Screening crystals that contain gold for a set formation energy

Here we ask which of 9 crystals that contain gold comes within 0.040 eV/atom of a formation energy of 0.565 eV/atom. Calculations with RPBE in GPAW are run for one candidate after another.

Here is the mean atomic mass of each candidate, known before the search begins.

```
candidate             mean atomic mass (u)
AgAu2Sn (F-43m)                        155
Au3W (Fm-3m)                           194
InAuPd3Sn (P3m1)                       125
InAg2Au (P3m1)                         132
AuW3 (Fm-3m)                           187
Ag2AuSb (P3m1)                         134
CuAgAu2Sn2 (Cmcm)                      134
Al2Au (antifluorite)                    84
AuPd3SnBi (P3m1)                       141
```

When choosing among crystals that contain gold, it helps that a higher mean atomic mass has mostly gone with a higher formation energy in earlier results for such crystals. We let this guide the search.

Starting with AuPd3SnBi, we find a formation energy of -0.262 eV/atom. The value lies below the target, so we turn to AuW3, whose mean atomic mass of 187 u is higher. It comes out at 0.570 eV/atom. This crystal matches the target of 0.565 eV/atom, so the search ends after two runs.